Target: an ionisation energy of 6.56 eV, within 0.06 eV, among 10 films that contain magnesium. Calculations are HSE06@PBE in GPAW, one candidate per run. Geometries: relaxed earlier with PBEsol, then kept fixed for these calculations.

I collected the band gap of the candidates from earlier calculations:

```
candidate	crystal structure	film	band gap (eV)
MgZnTe2(11-20)	P3m1	4.4 Å	3.6
MgSiN2(110)	I-42d	6.5 Å	3.6
MgO(11-20)	P6_3/mmc	10.5 Å	4.6
MgCd2S3(11-20)	P3m1	6.1 Å	3.1
MgZn3S4(100)	Pmn2_1	9.6 Å	3.9
MgZnHgS3(11-20)	P3m1	6.0 Å	3.0
MgCdTe2(11-20)	P3m1	11.4 Å	2.7
MgSnS2(001)	–	10 Å, Sn at the surface	1.3
Ca3Mg2Cl10(001)	–	10 Å, Mg at the surface	6.4
Mg2AsI(11-20)	R3m	6.6 Å	2.1
```

Previous results for films that contain magnesium link a larger band gap with a higher ionisation energy in most cases, and I choose the next candidate with that in mind.

1. First run: MgCdTe2(11-20), with an ionisation energy of 6.01 eV.
2. The result is below the target, so I picked MgZnTe2(11-20), with a larger band gap of 3.6 eV. Result: 6.32 eV.
3. The last two results point, along a straight line, to a band gap near 4.3 eV. I ran MgO(11-20), whose band gap is 4.6 eV, and got 6.56 eV.

Good enough: this crystal meets the target, and it took three runs.